Searching among crystals that contain cadmium for a prescribed effective electron mass

Among 12 crystals that contain cadmium, a crystal with an effective electron mass of 0.191 mₑ within 0.010 mₑ is sought. The candidates are calculated one after another with TASK in GPAW. The crystal structures had previously been relaxed with r2SCAN.

The following table lists the candidates together with their minimum direct gap, taken from earlier calculations.

| candidate | minimum direct gap (eV) |
|---|---|
| Ga2CdGeAs4 (I-42m) | 0.932 |
| MgCdO2 (Pmmn) | 3.085 |
| MgCdSeS (Pmm2) | 3.292 |
| MgHfCdGeO6 (R3) | 4.710 |
| CdHg2Se2S (Imm2) | 0.654 |
| Zn2CdTeSe2 (P3m1) | 1.134 |
| CdP2 (P2_1/c) | 1.211 |
| LiCdSb (P6_3mc) | 0.973 |
| ZnCdSeS (P3m1) | 2.287 |
| CdCuAgSnSe4 (I-4) | 0.373 |
| Cd2SiGeN4 (I-4) | 2.584 |
| Ga2CdSnAs4 (I-42m) | 0.711 |

Earlier results indicate that, within crystals that contain cadmium, the effective electron mass mostly rises with the minimum direct gap: those with a larger minimum direct gap have a larger effective electron mass. The search was directed on this basis.

For MgCdSeS, the first crystal calculated, the effective electron mass comes out as 0.259 mₑ. The value is too high, and Cd2SiGeN4, having a smaller minimum direct gap of 2.584 eV, is therefore examined. It gives 0.239 mₑ. A linear estimate from the two most recent results suggests a minimum direct gap of roughly 0.885 eV. The closest candidate left is Ga2CdGeAs4, at 0.932 eV, which yields 0.056 mₑ. From a straight line through the last two points, the target is expected near a minimum direct gap of 2.151 eV. Among those remaining, ZnCdSeS (2.287 eV) is nearest, and its calculation gives 0.196 mₑ. This crystal meets the target within the tolerance and is thus the one being looked for.